The question was at which share of Bi replaced by Sb the lattice parameter a of Bi2Te3 (R-3m) reaches 4.365 Å, to within 0.005 Å. I've tried to answer it with LDA calculations in SIESTA. The calculations can only be run at 0, 12.5, 50, 87.5 and 100 %.

To begin with I did a run at 12.5 % and got 4.353 Å.

Since the result is below the target and one run says nothing about the direction, I ran a second calculation at 87.5 %, which came to 4.277 Å.

Fitting a straight line to the last two runs points to about 1 %. The run at 0 %, as close to that as the settings allow, gave 4.365 Å.

That falls within the tolerance, so no further runs were needed.

In case it's useful, here is the full set of runs, in the order they were done.

| share replaced (%) | a (Å) |
|---|---|
| 12.5 | 4.353 |
| 87.5 | 4.277 |
| 0 | 4.365 |